At which biaxial strain in the (10-10) plane does the density of TaW3C2 (P6_3/mmc) reach 16.10 g/cm³, within 0.02 g/cm³? This section answers the question with PET-OMat-S calculations in UPET 0.3.1. Calculations are available only at -2.25, -1.5, -0.75 and 0 %.

A first calculation at -0.75 % yields 16.20 g/cm³. So far the value is too high. It is known that stretching a crystal usually lowers its density. The next run accordingly used 0 % and obtained 16.09 g/cm³.

This meets the target 16.10 g/cm³ within the tolerance, and no further run is needed. An interpolation between the calculated points puts exactly 16.10 g/cm³ at about -0.068 %.